# Mean nearest-neighbour distance of Li2CuW2O8 (P-1) as a function of strain along [100] under uniaxial stress

For Li2CuW2O8 (P-1), the strain along [100] under uniaxial stress is varied until the mean nearest-neighbour distance lies within 0.0005 Å of 1.9147 Å. The mean nearest-neighbour distance at each setting is calculated with PET-OMat-S in UPET 0.3.1. Runs are available only at -3, -1.5, 0, +1.5 and +3 %.

Run 1 at -3 %: 1.9054 Å.

The result so far is too low. Since stretching a crystal usually moves its atoms apart, the next run uses -1.5 %, which gives 1.9085 Å.

From the last two runs, a straight line places the target at roughly +1.5 %, so the nearest available setting, +1.5 %, is run next and gives 1.9147 Å.

The value falls inside the tolerance, and the search ends here.